**Tuning the formation energy of ZnCdO2 (Cm) by share of Zn replaced by Mn**

Task: find the share of Zn replaced by Mn at which ZnCdO2 (Cm) has a formation energy of -1.2154 eV/atom ± 0.0030 eV/atom, using PBE in CP2K. The available settings are 0, 33.3, 66.7 and 100 %, and no others.

At 33.3 %, the first result is -1.2033 eV/atom. That is too high, and one run does not show which way to go, so a second run follows at 0 %: -1.1747 eV/atom. The result moved in the wrong direction. Going to the other side, at 66.7 %, gives -1.2161 eV/atom. That meets the target -1.2154 eV/atom within the tolerance. Search complete after three runs.